Which of 12 crystals that contain hafnium has a minimum direct gap of 4.6 eV, within 0.1 eV? To find out, the minimum direct gap is calculated with PBEsol in the unnamed plane-wave code for one candidate at a time.

For every candidate the formation energy is already known from earlier calculations. The table below collects these values.

| candidate | formation energy (eV/atom) |
|---|---|
| HfSi4C5 (R3m) | -0.14 |
| HfS2 (P2_1/c) | -1.55 |
| HfSiN2O (Cc) | -1.88 |
| NaHf2BiO6 (R3) | -2.69 |
| HfGeO3 (cubic perovskite) | -2.14 |
| MgSc2HfO6 (R3) | -3.40 |
| Ca2ZrHfO6 (P4/mmm) | -3.22 |
| Hf2NbGaO8 (I-4) | -2.97 |
| HfTiGe2O8 (C222) | -2.46 |
| HfGe2SnO8 (I-4) | -2.15 |
| HfSnS4 (Cm) | -0.81 |
| HfSi4CN8 (Pm) | -0.72 |

Previous results for crystals that contain hafnium indicate that a higher formation energy mostly comes with a smaller minimum direct gap. Candidates are chosen with this in mind. A first calculation, for HfTiGe2O8, yields a minimum direct gap of 3.0 eV. Since the value falls short of the target, the search moves to MgSc2HfO6, whose formation energy of -3.40 eV/atom is lower. Its result is 4.6 eV. The crystal sought is therefore this one, found within the tolerance of the target after two runs.